Among 8 crystals that contain tin, I looked for a minimum direct gap of 0.878 eV to within 0.080 eV, calculating one candidate at a time with PBE+rVV10L in VASP 6.6.1. The structures themselves come from an earlier relaxation with PBE.

I started from the known mean atomic mass of each candidate:

| candidate | structure | mean atomic mass (u) |
|---|---|---|
| HfSnS4 | Imma | 70.91 |
| SrCaSn2O6 | Pmm2 | 46.11 |
| Ba2SrTi2SnO9 | Cmmm | 48.05 |
| TiSnPb2O6 | R3m | 67.70 |
| Si3SnO8 | Fmm2 | 27.58 |
| TiSnPb2O6 | P4/mmm | 67.70 |
| SnO2 | Pbcn | 50.24 |
| Ge3Sn2Te5 | Cm | 109.33 |

In earlier results for crystals that contain tin, a higher mean atomic mass is mostly paired with a smaller minimum direct gap. I used that pattern to decide which candidate to try. The first candidate is HfSnS4, and its minimum direct gap comes out as 0.326 eV. The result is below the target, so I picked SnO2, whose mean atomic mass is lower at 50.24 u. It gives 0.909 eV. So this is the crystal the search was meant to find.